Finding the biaxial strain in the (100) plane that gives NbP (I4_1md) the wanted density

At which biaxial strain in the (100) plane does the density of NbP (I4_1md) come to 6.78 g/cm³, within 0.02 g/cm³? Calculations with PBE in VASP 6.6.1 answer this. You may choose from -4.5, -3, -1.5 and 0 %, and no other settings are possible.

The first run, at 0 %, gives 6.44 g/cm³. So far the result is too low, and it is known that stretching a crystal usually lowers its density. The search therefore continues with -3 % and obtains 6.67 g/cm³. Taking a straight line through the last two points, the target falls at about -4.4 %. Running at the nearest setting, -4.5 %, gives 6.78 g/cm³. The target of 6.78 g/cm³ is now met within the tolerance, and the search is complete.